Which of 12 crystals with the zinc-blende structure has a band gap of 1.52 eV, within 0.07 eV? The band gap is calculated for one candidate at a time with AM05 in SIESTA 5.4.2. The table below lists the volume per atom for each candidate. These values come from earlier calculations.

```
candidate  volume per atom (Å³)
GePb                      32.56
AlN                       10.52
MnSe                      25.22
AlP                       20.72
CdSe                      29.05
CuBr                      22.65
AlAs                      23.30
CdTe                      35.16
GaP                       20.48
CdS                       25.32
AlSb                      29.70
TaGe                      24.08
```

The choice is guided by earlier results for crystals with the zinc-blende structure. In these, the crystals with a larger volume per atom mostly have a smaller band gap.

The first calculation is for AlN and gives 3.16 eV.

This is too high, so the next candidate should have a larger volume per atom. We take CuBr, whose volume per atom is 22.65 Å³. It gives 0.96 eV.

Linear estimate from the last two results: volume per atom about 19.56 Å³. The nearest remaining candidate, GaP at 20.48 Å³, gives 1.63 eV.

Linear estimate: a volume per atom of about 20.84 Å³. Nearest candidate left: AlP, with 20.72 Å³. Result: 1.50 eV.

The value is within the tolerance. This crystal is therefore the one sought, and the search ends after four runs.